To identify which of 17 crystals that contain tantalum has a density of states near the Fermi level of 0.47 states/eV per atom within 0.03 states/eV per atom, we calculate the candidates one at a time with rev-vdW-DF2 in VASP 6.6.1. The structures come from a prior relaxation with PBE.

The table below lists the mean atomic mass of each candidate, which is known beforehand.

<table>
<tr><th>candidate</th><th>structure</th><th>mean atomic mass (u)</th></tr>
<tr><td>Ta2CoMo</td><td>Heusler</td><td>129</td></tr>
<tr><td>TaAl3</td><td>I4/mmm</td><td>65</td></tr>
<tr><td>HfTa2NbSi4</td><td>Pmm2</td><td>93</td></tr>
<tr><td>TaNiSi2</td><td>Pmn2_1</td><td>74</td></tr>
<tr><td>TiTaRe2</td><td>P2/m</td><td>150</td></tr>
<tr><td>TiTaNbC3</td><td>Imm2</td><td>60</td></tr>
<tr><td>Ta2NbSi6</td><td>C222</td><td>69</td></tr>
<tr><td>ZrTaCN</td><td>P3m1</td><td>75</td></tr>
<tr><td>Zr3Ta3Sn4</td><td>Amm2</td><td>129</td></tr>
<tr><td>Zr3Ta3In4</td><td>Amm2</td><td>128</td></tr>
<tr><td>ZrHfTa2Si4</td><td>Pmm2</td><td>93</td></tr>
<tr><td>TiTa2C3</td><td>P-3m1</td><td>74</td></tr>
<tr><td>TaVRe2</td><td>P2/m</td><td>151</td></tr>
<tr><td>TaAg3</td><td>Cu3Au type</td><td>126</td></tr>
<tr><td>TaNbAsP</td><td>Imm2</td><td>95</td></tr>
<tr><td>HfTa2NbN4</td><td>P3m1</td><td>86</td></tr>
<tr><td>Zr3Ta3Ga4</td><td>Amm2</td><td>110</td></tr>
</table>

For crystals that contain tantalum, earlier results link a higher mean atomic mass to a higher density of states near the Fermi level in most cases, which directs the search.

1. The search begins with TiTa2C3, which yields 0.32 states/eV per atom.
2. This is too low, so we turn to a crystal with a higher mean atomic mass: HfTa2NbN4, with 86 u, gives 0.42 states/eV per atom.
3. To bring the value up, we select HfTa2NbSi4, whose mean atomic mass of 93 u is higher, and obtain 0.47 states/eV per atom.

With this result, the search finds the crystal that matches the target of 0.47 states/eV per atom.